At what thickness of a film with (110) faces does the electron affinity of AlAs (zinc blende) come to 4.43 eV, within 0.03 eV? To answer this, we carried out PBEsol calculations with Quantum ESPRESSO 7.5. Before these calculations, the structures were relaxed with a different method, r2SCAN. Runs could be performed only at 6, 10, 14.1 and 18.1 Å.

A first run at 6 Å gives 5.05 eV.

Because the first run was made at an extreme setting and its value came out too high, the search can move in one direction only. With 14.1 Å, the result is 4.52 eV.

The value approached the target without reaching it, so the next run is further along, at 18.1 Å. This yields 4.42 eV.

This is within the tolerance, so the search is complete.